**Which of the films that contain molybdenum reaches the wanted density of states near the Fermi level**

Among 10 films that contain molybdenum, one with a density of states near the Fermi level of 0.28 states/eV per atom (tolerance 0.01 states/eV per atom) is wanted. Candidates are calculated singly with PBEsol in Quantum ESPRESSO 7.5. Previous calculations provide the mean nearest-neighbour distance of every candidate, as listed below.

| candidate | crystal structure | film | mean nearest-neighbour distance (Å) |
|---|---|---|---|
| W2MoSi6(100) | Fmmm | 4.5 Å | 2.5293 |
| Ta2Mo5(001) | I4/mmm | 11.1 Å | 2.6930 |
| TaWMo(010) | Fmm2 | 9.1 Å | 2.7065 |
| Hf2Mo2CN(100) | Cmmm | 13.9 Å | 2.1131 |
| Co2MoB4(001) | Immm | 6.2 Å | 1.9238 |
| Li2VMoO4(010) | C2/m | 5.5 Å | 1.9213 |
| Fe2MoB4(001) | Immm | 6.3 Å | 1.9366 |
| NbMoAs2(10-10) | P-3m1 | 8.6 Å | 2.4894 |
| Mo3S2O4(111) | – | 8 Å, S at the surface | 2.1609 |
| TiMoC2(10-10) | R-3m | 4.4 Å | 1.9844 |

In earlier results for films that contain molybdenum, the density of states near the Fermi level is mostly higher where the mean nearest-neighbour distance is larger. The search relies on this within these crystals. For Ta2Mo5(001), the first candidate, the calculated density of states near the Fermi level is 1.39 states/eV per atom. Since the value is too high, we choose Li2VMoO4(010), whose mean nearest-neighbour distance is smaller at 1.9213 Å. The result is 0.28 states/eV per atom. This crystal meets the target of 0.28 states/eV per atom within tolerance, so the search stops.